Among 10 crystals of space group I4/mmm, we look for a band gap of 4.267 eV within 0.200 eV. Candidates are run one after another with PBE0@PBE in GPAW. Geometries were relaxed with r2SCAN before the runs reported here. The table below lists the mean atomic mass of each candidate, which is already known.

```
candidate,mean atomic mass (u)
Ca4CCl4,34.9
CaO2,24.0
Ba3Sn2O7,63.5
Na3BrCl2,36.6
ZnCd2Br4F2,72.0
Ba2SrSn4PbO12,61.8
CsAuBr3,113.9
CsAuI3,142.1
BaLi2Ta2O7,52.1
Ca3H2I4,70.0
```

The choice is guided by earlier results for crystals of space group I4/mmm: where the mean atomic mass is higher, the band gap is mostly smaller.

1. Starting from CaO2, the calculated band gap is 6.019 eV.
2. Too high. Moving to a higher mean atomic mass, we try Ba3Sn2O7 (63.5 u) and get 4.222 eV.

Here the search ends, since this is the crystal that was looked for.